We look among 10 crystals that contain selenium for one whose minimum direct gap equals 2.055 eV to within 0.070 eV. Each candidate in turn receives a PBE calculation in GPAW 26.7.0. The crystal structures used here come from an earlier relaxation with PBEsol. Each candidate comes with a known mean atomic mass, listed here.

```
candidate	mean atomic mass (u)
ZrHf3Se8 (P-4m2)	104.9
GeSe (Pnma)	75.8
Pb3SeS2 (P-3m1)	127.4
Zn4TeSe3 (Cm)	78.3
GaAgSeS (Cc)	72.2
NbTl3Se2S2 (Fmm2)	116.0
Mg4TeSe2S (Pmm2)	51.9
Y2HSe2I (Pmm2)	77.3
Mg2SeS (P-4m2)	39.9
Zn5HgTe4Se2 (P3m1)	99.7
```

The choice of the next candidate follows a trend seen in earlier results for crystals that contain selenium: a higher mean atomic mass mostly comes with a smaller minimum direct gap. For GaAgSeS, our first candidate, the calculation yields 0.688 eV. Since the result falls short of the target, the next candidate has a lower mean atomic mass. We take Mg2SeS (39.9 u) and find 2.864 eV. A linear estimate from the last two results places the target near a mean atomic mass of 51.9 u. We take Mg4TeSe2S, the closest of those left at 51.9 u, and obtain 2.039 eV. With this crystal the search reaches its goal. It takes three runs in all.